This search sought the pressure giving Ga4C (P-43m) a change in volume per atom of -6.3 %, within 0.3 %. All runs used PET-OMAD-S with UPET 0.3.1. Runs were possible only at 2, 4, 6 and 8 GPa.

At 8 GPa, the first run gave -7.9 %. An initial value below the target, obtained at the limit of the range, left settings on only one side to try. Next was 6 GPa: -6.3 %. The tolerance was met at this point, and the search for -6.3 % was complete.